**Progress on a search of crystals of space group P3_121 by density**

Which of the 13 crystals of space group P3_121 reaches a density of 13.67 g/cm³, within 0.60 g/cm³? We answer this by calculating candidates one at a time with PBE in VASP.

For each candidate we already know the mean atomic mass, as shown below.

| candidate | mean atomic mass (u) |
|---|---|
| BeCdO2 | 38.36 |
| Te | 127.60 |
| Sn | 118.71 |
| Re | 186.21 |
| Be2Ge | 30.22 |
| In2P | 86.87 |
| CO2 | 14.67 |
| Sr | 87.62 |
| PtSiGe3 | 88.21 |
| Cd | 112.41 |
| Ta | 180.95 |
| C | 12.01 |
| Hf | 178.49 |

A useful guide comes from earlier results for crystals of space group P3_121: where the mean atomic mass is higher, the density is mostly higher as well.

The search begins with BeCdO2, with a density of 5.97 g/cm³. The target lies higher, so we went to a crystal with a higher mean atomic mass: Te, at 127.60 u, which gives 6.05 g/cm³. The result is below the target, which points to a crystal with a higher mean atomic mass. Next is Re (186.21 u), giving 20.41 g/cm³. A linear estimate from the two most recent results gives a mean atomic mass of about 158.70 u. The nearest remaining crystal is Hf, with 178.49 u, and it gives 13.30 g/cm³. The result lies close enough to 13.67 g/cm³, which makes this crystal the one we wanted. The search ended after four runs.